To find a crystal with a band gap of 2.44 eV, within 0.20 eV, among 14 crystals of space group P1, the candidates are calculated successively with r2SCAN in the unnamed code. The crystal structures had been relaxed beforehand with PBEsol. The mean atomic mass of each candidate, already known, is listed in the following table.

```
candidate,mean atomic mass (u)
TaNb3O10,44.3
Ge2SeS3,53.4
Zn5TeSeS3,63.0
MnIrB2P2,55.1
Si8Ge3Sn,46.8
ZrHf2Si3N8,46.0
Mg3ZnSi4N8,22.7
SiGe2SnO8,35.0
Ni4Bi3AsP4,88.4
Ge2SnTe2Se,99.7
In4B2As5P,73.9
LuScSiGeO7,39.3
Mg2In3Cd3,91.3
Al2GaInS5O,41.5
```

The choice is guided by a trend in earlier results for crystals of space group P1: those with a higher mean atomic mass mostly show a smaller band gap. The first candidate is In4B2As5P, for which the band gap comes out as 0.28 eV. To raise the result, the search moves to a lower mean atomic mass, selecting ZrHf2Si3N8 (46.0 u). The value obtained is 3.10 eV. Drawing a straight line through the two most recent results, the target corresponds to a mean atomic mass of approximately 52.5 u. The closest remaining candidate is Ge2SeS3, at 53.4 u, which gives 2.32 eV. This identifies the crystal sought, and the search concludes after three runs.